Determination of the pressure that gave Nb4MoN5 (R-3m) the wanted lattice parameter a

At which pressure does the lattice parameter a of Nb4MoN5 (R-3m) come to 3.122 Å, within 0.003 Å? r2SCAN calculations in the unnamed code were used to find out. The calculations could be set up at 0, 5, 10 and 20 GPa and at no other settings.

The starting point was 10 GPa. The result was 3.094 Å. The last result was too low. The next setting, 5 GPa, was chosen on the side indicated by the fact that pressure usually shortens the lattice parameters. It gave 3.108 Å. A straight line through the last two runs reached the target at about 0.0 GPa. The nearest available setting was 0 GPa, which gave 3.123 Å. The tolerance was met, and the search ended here.

The runs described above are listed below in the order in which they were carried out.

| pressure (GPa) | a (Å) |
|---|---|
| 10 | 3.094 |
| 5 | 3.108 |
| 0 | 3.123 |